## On the Fermi velocity of crystals of three elements and the choice of a crystal with a set value

Among 15 crystals of three elements, a crystal with a Fermi velocity of 4.7 ×10⁵ m/s, within 0.3 ×10⁵ m/s, was sought by calculating the Fermi velocity of one candidate after another with LDA in GPAW.

For each candidate, the mean nearest-neighbour distance had already been calculated. These values are as follows.

```
candidate              mean nearest-neighbour distance (Å)
AlCuAg (P3m1)                                        2.567
HfPt2Sn (Heusler)                                    2.823
MgAgSn (half-Heusler)                                2.755
TaRuGe (P-6m2)                                       2.566
ZrInCu2 (Heusler)                                    2.715
Al2CoCu (P4/mmm)                                     2.454
VMoC2 (P-3m1)                                        2.110
VNiSi (half-Heusler)                                 2.327
Al2NiMo (Heusler)                                    2.566
HfMoC2 (P-3m1)                                       2.229
HfWC2 (R-3m)                                         2.195
ZnCuO2 (P3m1)                                        1.912
Hg2AsCl (R3m)                                        2.587
GaNiPd2 (Pmm2)                                       2.577
Ni2AgSn (Heusler)                                    2.605
```

Among crystals of three elements, a larger mean nearest-neighbour distance has in earlier results mostly gone with a higher Fermi velocity, which served as a guide in choosing the next candidate.

The search begins with VNiSi, which gives 1.5 ×10⁵ m/s.

Too low a value calls for a larger mean nearest-neighbour distance, so Ni2AgSn, with 2.605 Å, follows and gives 6.7 ×10⁵ m/s.

The straight line connecting the two most recent results reaches the target at a mean nearest-neighbour distance of about 2.498 Å, so Al2CoCu, with 2.454 Å, is calculated next. It gives 4.6 ×10⁵ m/s.

Its result meets the target of 4.7 ×10⁵ m/s within the tolerance, which identifies it as the crystal sought.